## Which of the crystals of space group Pbcn has the formation energy we are after?

Here we search for a formation energy of -3.86 eV/atom, within 0.20 eV/atom, among 9 crystals of space group Pbcn. Candidates are calculated one at a time with r2SCAN+D3(BJ) in the unnamed code. The table below lists the mean nearest-neighbour distance for each candidate, taken from earlier calculations.

| candidate | mean nearest-neighbour distance (Å) |
|---|---|
| Y2O3 | 2.2297 |
| CO2 | 1.1602 |
| LaSbO4 | 2.0379 |
| CS2 | 1.5513 |
| Ga2O3 | 1.9311 |
| Te2C | 1.9037 |
| NbAlO4 | 1.8789 |
| In2O3 | 2.1370 |
| Se2C | 1.6908 |

Earlier results for crystals of space group Pbcn show that those with a larger mean nearest-neighbour distance mostly have a lower formation energy. We use this to guide the choice.

For LaSbO4, our first candidate, the calculation gives -2.61 eV/atom. We need a lower result, which points to a larger mean nearest-neighbour distance. Y2O3, with 2.2297 Å, gives -3.87 eV/atom. That is close enough to the target of -3.86 eV/atom, so the search ends with this crystal after two runs.